Goal: a minimum direct gap of 0.67 eV, within 0.04 eV, among 12 crystals of space group Pm. Candidates are run singly with LDA in PySCF. Crystal structures were relaxed beforehand with PBE+D3(BJ). Known mean atomic mass for all candidates is listed below.

| candidate | mean atomic mass (u) |
|---|---|
| WMoSeS3 | 75.8 |
| WMoS4 | 68.0 |
| W4Se5S3 | 102.2 |
| ZrPtSe2S2 | 84.7 |
| W2SeS3 | 90.5 |
| HfPtSe2S2 | 99.3 |
| BiSb3Te2Se4 | 114.5 |
| W2Mo2SeS7 | 71.9 |
| W2Mo2Se3S5 | 79.7 |
| LuNbP2I2 | 97.3 |
| Sn4SeS7 | 64.9 |
| PtSnSe2S2 | 89.3 |

Earlier results for crystals of space group Pm mostly pair a higher mean atomic mass with a smaller minimum direct gap. The next candidate is chosen on that basis.

Sn4SeS7 is calculated first and gives 0.74 eV.

WMoS4 follows, chosen for its higher mean atomic mass of 68.0 u. Result: 1.59 eV.

WMoS4 does not follow the rule of thumb. Its result moved away from the target, so mean atomic mass alone does not decide. HfPtSe2S2 follows, chosen for its higher mean atomic mass of 99.3 u. Result: 0.65 eV.

That meets the target within the tolerance. This crystal is the one sought, and the search ends here.